Among 16 point defects in crystals that contain oxygen, we seek one whose change in volume per atom is 5.21 %, within 0.30 %. Calculations with HSE06 in the unnamed code check the candidates one at a time. For each candidate, the distance to the site's neighbours comes from earlier calculations. They are listed here.

```
candidate  crystal structure                      defect  mean distance to neighbours (Å)
CaSnO3                   R-3  Ga-doped, cell of 40 atoms                             2.03
MgCu2O3                 Pmmn   N-doped, cell of 48 atoms                             1.98
MgO                rock salt   V-doped, cell of 54 atoms                             2.14
IrO2                P4_2/mnm  Ca-doped, cell of 24 atoms                             2.16
ZrO2                  P2_1/c  Sn-doped, cell of 24 atoms                             2.16
BaBiO3                  C2/m                      25% As                             1.87
Ba3Nb2O8                R-3m                     3.12% S                             2.30
Ba2LaTaO6                R-3   S-doped, cell of 30 atoms                             2.56
AlWO4                   C2/m  Br-doped, cell of 36 atoms                             2.37
AlBiO3                   R3c  In-doped, cell of 40 atoms                             2.11
Ta2O5                   Pmmn                     6.25% V                             1.92
HfO2                P4_2/nmc                    12.5% Fe                             1.85
Ba2ZrO4               I4/mmm   P-doped, cell of 35 atoms                             2.51
SrTiO3                I4/mcm  Li-doped, cell of 40 atoms                             2.05
CuScO2              P6_3/mmc  Se-doped, cell of 32 atoms                             2.27
BiFeO3                   R3c  Rh-doped, cell of 40 atoms                             2.13
```

Earlier results for point defects in crystals that contain oxygen show a pattern. Those with a larger distance to the site's neighbours mostly have a larger change in volume per atom. This guides the choice of the next candidate.

1. Ba3Nb2O8 with 3.12% S comes first. It gives 2.28 %.
2. To bring the value up, we need a larger distance to the site's neighbours. P-doped Ba2ZrO4 has 2.51 Å and gives 5.17 %.

The result is within the tolerance of the target value. This crystal is the answer.